# Screening crystals of space group P6_3mc for a target volume per atom

The question addressed here is which of 14 crystals of space group P6_3mc has a volume per atom of 13.09 Å³, within 1.00 Å³. The volume per atom is calculated with PBE in the unnamed plane-wave code, one candidate at a time. Prior to the search, the mean atomic mass of each candidate is known. These values are given below.

| candidate | mean atomic mass (u) |
|---|---|
| AlGa2P3 | 43.23 |
| Cd2HgSe3 | 110.39 |
| GaN | 41.87 |
| Si2GeC3 | 27.47 |
| Sr | 87.62 |
| BN | 12.41 |
| Ge2Sn | 87.99 |
| AlN | 20.49 |
| Se | 78.97 |
| AlGa2As3 | 65.20 |
| MgCd2Se3 | 81.01 |
| Zr2AlN3 | 41.91 |
| CdHg2Te3 | 149.40 |
| TaN | 97.48 |

For crystals of space group P6_3mc, earlier results indicate that the volume per atom is mostly larger where the mean atomic mass is higher. The choice of the next candidate follows this.

1. A first calculation for AlN yields 10.66 Å³.
2. With the value too low, Si2GeC3 is chosen next for its higher mean atomic mass of 27.47 u. Its result is 11.06 Å³.
3. The result lies below the target. Moving to a higher mean atomic mass, the next candidate is Zr2AlN3, at 41.91 u, and it gives 13.91 Å³.

This crystal is the one looked for, and no further candidates need to be examined.